# Finding the share of In replaced by Al that gives Ga3In5N8 (P-4) the wanted density

The task here is to find the share of In replaced by Al at which Ga3In5N8 (P-4) has a density of 4.27 g/cm³, allowing 0.10 g/cm³ either way. The calculations use MACE-MPA-0 in MACE. The settings at which I am able to carry out runs are 0, 20, 60, 80 and 100 %.

I start with a run at 60 % and obtain 5.37 g/cm³. Since the result lies above the target and one run says nothing about the direction, I add a run at 80 %, which gives 4.87 g/cm³. The change was in the right direction, though not large enough. A run further on, at 100 %, yields 4.29 g/cm³. That is close enough to the target of 4.27 g/cm³, and I stop after three runs.